Searching crystals of space group Cmcm for a given bulk modulus

Here the aim is to find, among 16 crystals of space group Cmcm, one with a bulk modulus of 103.9 GPa, within 9.0 GPa. The calculations use PET-OMat-S in UPET and cover one candidate at a time. Earlier calculations give the mean nearest-neighbour distance for every candidate. They are listed below.

| candidate | mean nearest-neighbour distance (Å) |
|---|---|
| MoSiGe | 2.65 |
| MgCdCuO3 | 2.03 |
| Fe3NiB2 | 2.13 |
| Fe2CoPt | 2.47 |
| K4Sb3 | 3.31 |
| K2LiP | 2.89 |
| ThAl | 2.92 |
| K4Bi3 | 3.43 |
| K4As3 | 3.03 |
| Hf2Ag | 3.00 |
| BaNiSeO | 2.34 |
| FePd6Pt | 2.73 |
| Ta3GeN | 2.27 |
| CrHSe2 | 2.15 |
| NbV2C | 2.25 |
| NaPdSi2 | 2.57 |

Earlier results for crystals of space group Cmcm show that those with a larger mean nearest-neighbour distance mostly have a lower bulk modulus. This guides the choice.

The first candidate is CrHSe2. Its bulk modulus comes out as 53.8 GPa.

Since this is too low, MgCdCuO3 is chosen next. Its mean nearest-neighbour distance, 2.03 Å, is smaller. It gives 107.5 GPa.

That matches the target. No further crystal needs to be checked.